# Search among crystals of space group Pmn2_1 for a wanted bulk modulus

Among 14 crystals of space group Pmn2_1, we looked for a crystal with a bulk modulus of 173.8 GPa, within 8.0 GPa. Each candidate was calculated separately with PBEsol in the unnamed plane-wave code. We started from the volume per atom of the candidates, which earlier calculations had already provided, as given below.

| candidate | volume per atom (Å³) |
|---|---|
| Li2ZnSiS4 | 18.98 |
| HfGeO4 | 10.94 |
| BaCaH4 | 14.47 |
| LiBiPCl | 22.88 |
| SiGe7 | 22.38 |
| HfSnO4 | 12.34 |
| LuTaO4 | 20.96 |
| HfSiO4 | 10.12 |
| PbSO4 | 14.91 |
| CsRbPb2I6 | 42.81 |
| GdYSc2O6 | 12.18 |
| PtSnSb | 23.13 |
| NiPtSiGe | 14.11 |
| FeSbI | 21.19 |

Previous results for crystals of space group Pmn2_1 pointed to a lower bulk modulus in those with a larger volume per atom, and this served as the guide for the search.

The search began with HfGeO4. Its bulk modulus was calculated as 224.0 GPa.

The result was above the target, and we moved to a larger volume per atom with BaCaH4 (14.47 Å³), which gave 36.7 GPa.

Drawing a straight line through the last two results gave a volume per atom of about 11.89 Å³ for the target. We chose GdYSc2O6, whose volume per atom of 12.18 Å³ was nearest among those left, and obtained 175.7 GPa.

With this result close enough to 173.8 GPa, the search among the crystals was complete.